**Picking one of the crystals that contain antimony by its band gap**

Our task is to find a crystal. It should have a band gap of 0.936 eV, within 0.030 eV. The candidates are 15 crystals that contain antimony, and we calculate them one by one with WC in PySCF. Keep in mind how the structures were prepared. They were relaxed earlier with r2SCAN. The table below lists the mean atomic mass of every candidate. These values are already known.

| candidate | structure | mean atomic mass (u) |
|---|---|---|
| GaAlSb2 | P3m1 | 85.1 |
| AlSbAsP | Cm | 63.7 |
| Al2SbP | R3m | 51.7 |
| KIn2SbC | P4mm | 80.5 |
| AlBSb2 | R3m | 70.3 |
| In3Sb2As | I-4m2 | 110.5 |
| LaAgSb2 | P4/nmm | 122.6 |
| Li3Sb | I4/mmm | 35.6 |
| Al3GaSbAs2P | Pm | 56.7 |
| Al2SbAs | R3m | 62.7 |
| B2SbAs | Cm | 54.6 |
| AuSb4 | C2/c | 136.8 |
| Li9SbAs2 | Immm | 27.8 |
| BaSb | P-6m2 | 129.5 |
| Li9Sb2As | Immm | 31.7 |

We can use earlier results for crystals that contain antimony. In these, a higher mean atomic mass usually comes with a smaller band gap. So the mean atomic mass helps us choose.

1. We start with In3Sb2As. The calculation gives 0.000 eV.
2. This result is too low. So we pick a crystal with a lower mean atomic mass. We choose Li9SbAs2, whose mean atomic mass is 27.8 u. It gives 0.946 eV.

This crystal fits. The search is over.